We have 10 films with (10-10) faces and want one whose electron affinity is 1.882 eV, give or take 0.100 eV. The electron affinity is calculated with GPAW at the HSE06@PBE level, one crystal at a time. These calculations start from crystal structures that had been relaxed with another method, namely PBEsol. Earlier calculations give the band gap for every candidate, as shown here.

| candidate | crystal structure | film | band gap (eV) |
|---|---|---|---|
| Al6SbAs3P2(10-10) | P31m | 6.0 Å | 1.516 |
| BaSr2O3(10-10) | P-3m1 | 9.6 Å | 1.811 |
| AlInO3(10-10) | P6_3/mmc | 11.3 Å | 2.908 |
| Al5GaN6(10-10) | P31m | 4.7 Å | 3.161 |
| SiO2(10-10) | P3_221 | 11.4 Å | 4.499 |
| PbSnS2(10-10) | R-3m | 5.9 Å | 0.980 |
| GaN(10-10) | – | 8 Å, Ga at the surface | 2.862 |
| LuF3(10-10) | P-3m1 | 10.1 Å | 9.216 |
| LiIO3(10-10) | P6_3 | 4.7 Å | 5.887 |
| Sr2MgH5Cl(10-10) | – | 9 Å, Cl at the surface | 3.324 |

Among films with (10-10) faces, a larger band gap has mostly gone with a smaller electron affinity in earlier results, and this helps us decide what to try next.

1. The search starts with Al6SbAs3P2(10-10), for which we obtain 4.237 eV.
2. Too high. Following the rule of thumb, we move to a larger band gap and try SiO2(10-10) (4.499 eV), which gives 4.225 eV.
3. That is too high, so we pick a crystal with a larger band gap: LuF3(10-10), whose band gap is 9.216 eV. It gives 1.868 eV.

That is close enough to the target of 1.882 eV, so the search ends with this crystal.